Control of density in Sb2Te3 (R-3m) by biaxial strain in the (0001) plane

For Sb2Te3 (R-3m), the biaxial strain in the (0001) plane is sought at which the density equals 6.219 g/cm³ to within 0.010 g/cm³. Each run uses PET-MAD-S 1.6+D3(BJ) in UPET. Calculations are available only at -3, -1.5, 0, +1.5 and +3 %.

We start at +3 %, which gives 6.200 g/cm³. So far the value is too low. The next setting, 0 %, is chosen on the side indicated by the fact that stretching a crystal usually lowers its density, and it gives 6.325 g/cm³. The target lies between the results at 0 % and +3 %, so the next run is at +1.5 %, between the two. It gives 6.249 g/cm³. Between the adjacent settings +1.5 % and +3 % the result crosses 6.219 g/cm³, but neither run is within the tolerance. Of the two, +3 % comes closest with 6.200 g/cm³. Interpolating linearly, the target would be reached near +2.4 %.